The lattice parameter a of ScSn2BiO6 (Imm2) is to be brought to 5.899 Å, within 0.004 Å, by choice of the pressure. Runs at several settings are calculated with MACE-MPA-0+D3(BJ) in MACE. Runs can be performed at the following settings only: 0, 2, 4 and 6 GPa.

A first run at 0 GPa gives 5.940 Å. Because pressure usually shortens the lattice parameters, a value that is too high indicates on which side the next setting should lie. The setting 4 GPa was taken and yielded 5.876 Å.

A straight line through the last two runs reaches the target at about 2.6 GPa. The nearest available setting, 2 GPa, gives 5.899 Å. The result lies close enough to the target, and no further runs are needed. In total, three runs were made.